# Searching crystals that contain boron for a target formation energy

Target: a formation energy of 0.499 eV/atom, within 0.030 eV/atom. Candidates: 11 crystals that contain boron. Method: rev-vdW-DF2 in Quantum ESPRESSO, one candidate per run. The table lists the known mean atomic mass of each candidate.

| candidate | mean atomic mass (u) |
|---|---|
| B2SeC (R3m) | 28.15 |
| BAs (P-6m2) | 42.87 |
| AlBP2 (C2/m) | 24.93 |
| B2SbN3 (P6_3/mmc) | 30.90 |
| B3P2N (Cmcm) | 18.06 |
| LiAuB2C2 (P-3m1) | 41.59 |
| BSbN2 (P3m1) | 40.15 |
| InBSb2 (Pmma) | 92.29 |
| Al2B2AsN3 (Pmm2) | 24.07 |
| GaB5P2N4 (Cm) | 20.15 |
| GaB5SbN5 (P3m1) | 26.30 |

Earlier results for crystals that contain boron show that a higher mean atomic mass mostly goes with a higher formation energy. This guides the choice. For B2SeC, the first candidate, the formation energy comes out as 0.191 eV/atom. This is too low, so the next candidate has a higher mean atomic mass: BAs, at 42.87 u. It gives 0.424 eV/atom. Too low, so the search moves to a higher mean atomic mass and takes InBSb2 (92.29 u), which yields 0.475 eV/atom. This is the crystal the search was looking for.